Task: find the biaxial strain in the (010) plane that gives TiCl2F2 (Cmmm) a strain normal to the plane of −0.112 %, within 0.020 %. The answer comes from rev-vdW-DF2 calculations done in VASP 6.6.1. The search is limited to the settings -1, -0.5, +0.5 and +1 %, since runs are possible there and nowhere else.

The first setting is +1 %, and it gives −0.236 %. The current result is too low, and a crystal that is stretched in a plane usually gets thinner across it. The search therefore continues with +0.5 %, which gives −0.119 %. This result is close enough to the target, so no further run is needed.